We now seek, among 9 crystals of space group Pmm2 that contain tungsten, a crystal with a bulk modulus of 272 GPa, allowing 4 GPa. The bulk modulus is obtained with PET-MAD-S 1.6 in UPET 0.3.1 for one candidate after another. The table below lists the formation energy of each candidate, as known from earlier calculations.

| candidate | formation energy (eV/atom) |
|---|---|
| TaWMo2N4 | −0.593 |
| TiWGe2 | −0.110 |
| VWSiC | −0.108 |
| PtIrW2 | −0.298 |
| TaWMo4P6 | −0.685 |
| TiWSi2 | −0.248 |
| TiWC2 | −0.357 |
| TaW3Si3Ge | 0.113 |
| TiIr4RuW2 | −0.418 |

Earlier results for crystals of space group Pmm2 that contain tungsten show that those with a higher formation energy mostly have a lower bulk modulus. This guides the choice of the next candidate.

Starting with VWSiC, we find a bulk modulus of 220 GPa. Too low. Following the rule of thumb, we choose TiWC2, whose formation energy of −0.357 eV/atom is lower, and find 272 GPa. With this, the crystal that matches the target of 272 GPa has been found.